We determine the strain along [11-20] under uniaxial stress at which Te (P3_121) attains a volume per atom of 30.62 Å³ to within 0.03 Å³, using LDA in GPAW. No setting other than -2, -1, 0, +1 and +2 % can be sampled.

Starting from 0 %, the calculation gives 30.92 Å³. -2 % is chosen next because the value is too high and stretching a crystal usually gives it more volume. This run gives 30.63 Å³. This lies within the tolerance, and the search ends after two runs.